# Locating a crystal with a set formation energy among crystals of four elements

Task: find which of 13 crystals of four elements has a formation energy of -1.426 eV/atom, within 0.090 eV/atom. The formation energy is calculated for one candidate at a time with r2SCAN in GPAW 26.7.0.

Values of mean atomic mass, available for all candidates, are given in the following table.

| candidate | structure | mean atomic mass (u) |
|---|---|---|
| TiPtSiGe | Pmn2_1 | 85.92 |
| SnPbCl2F2 | P4mm | 72.47 |
| Cd4Te2SeS | P3m1 | 101.98 |
| InCuPdBi | P3m1 | 123.44 |
| HfNiPt2Si4 | Pm | 92.46 |
| Sr2ZrHfP4 | P-1 | 71.11 |
| Be3HgSe2S2 | Pmm2 | 56.21 |
| BeCu2GeTe4 | I-4 | 89.89 |
| NiPdPtSi6 | Imm2 | 58.74 |
| Sr2ZrSnO6 | P4/mcc | 48.12 |
| Lu2Y2S5O | C2 | 70.41 |
| NaMg2AlSe4 | I-42m | 51.81 |
| Mg3CdSe2S2 | Pm | 50.92 |

For crystals of four elements, earlier results link a higher mean atomic mass to a mostly higher formation energy. The next candidate is chosen on that basis. The search begins with BeCu2GeTe4, for which the result is -0.220 eV/atom. The value exceeds the target. Next is NiPdPtSi6, which has a lower mean atomic mass (58.74 u). Result: -0.276 eV/atom. This is too high, so a crystal with a lower mean atomic mass is next: Mg3CdSe2S2, with 50.92 u. It gives -1.369 eV/atom. Mg3CdSe2S2 meets the target with -1.369 eV/atom, after three runs.